### Finding a crystal with a given ionisation energy among sheets that contain calcium

Here it is shown how one of 10 sheets that contain calcium can be found with an ionisation energy within 0.1 eV of 8.1 eV. Each calculation is made with HSE06@PBE in GPAW and covers a single candidate. For the relaxation of the crystal structures, which was done before these calculations, PBE+D3(BJ) had been used. The band gap of each candidate is known from earlier calculations and is listed in the following table.

| candidate | form | band gap (eV) |
|---|---|---|
| CaMgCl4 | 2 layers | 6.8 |
| CaCdBr4 | 2 layers | 4.4 |
| CaCdH4O4 | 3 layers | 4.3 |
| CaPb3I8 | single layer | 3.5 |
| CaHBr | 3 layers | 5.5 |
| CaCdCl4 | single layer | 5.5 |
| CaAsTe3 | 3 layers | 1.2 |
| CaCl2 | parallel, Cl over Ca | 7.2 |
| CaH2O2 | 2 layers | 5.3 |
| CaBiS2F | single layer | 1.2 |

From earlier results it is known that, for sheets that contain calcium, the ionisation energy is mostly higher when the band gap is larger. This rule, which is limited to sheets that contain calcium, is followed here. The calculation is first made for CaCdCl4, giving 9.0 eV. A smaller band gap should bring the value down, so CaCdBr4 is chosen, with 4.4 eV. Its result is 8.1 eV. The target, 8.1 eV, is met within the tolerance, so the search ends with this crystal after two runs.